### A crystal among crystals of three elements with the target mean nearest-neighbour distance

Here is how I searched 11 crystals of three elements for a mean nearest-neighbour distance of 2.7232 Å, to within 0.0300 Å. Each candidate was calculated separately with PET-OMAD-S in UPET.

Here are the candidates with their mean atomic mass, which I had beforehand:

| candidate | structure | mean atomic mass (u) |
|---|---|---|
| ScInN2 | I4_1/amd | 46.95 |
| NaCuO2 | C2/m | 29.63 |
| SiGe6Sn5 | P31m | 88.12 |
| GeSn2As4 | P2_1/m | 87.11 |
| Mg2HfB6 | R-3m | 32.44 |
| Al2AsP | Cc | 39.96 |
| Ta5WN6 | Pmm2 | 97.72 |
| Ti2SiGe | Pmmm | 49.11 |
| Cd2SeS | R-3m | 83.96 |
| Al2CoCu | Cmme | 44.11 |
| VAlO4 | I-4m2 | 23.65 |

Among crystals of three elements, a higher mean atomic mass has mostly gone with a larger mean nearest-neighbour distance in earlier results. I let that steer which candidate to try. First up was Ti2SiGe, at 2.6193 Å. Too low. Next I took Cd2SeS, whose mean atomic mass is higher (83.96 u), and got 2.7419 Å. So this is the crystal I was looking for, and I stopped after two runs.